Let's find the uniaxial strain along z at which the shortest interatomic distance of CuI (zinc blende) hits 2.547 Å, within 0.001 Å. We use the unnamed code with LDA for each run. The list of possible settings is short: -0.5, 0, +0.5 and +1 %. Nothing outside that list can be run.

A first run at 0 % gives 2.538 Å. The value so far is too low. We know that stretching a crystal usually moves its atoms apart, so the next setting should be on the side this points to. That is +1 %, and it gives 2.547 Å. Close enough, so no further runs are needed.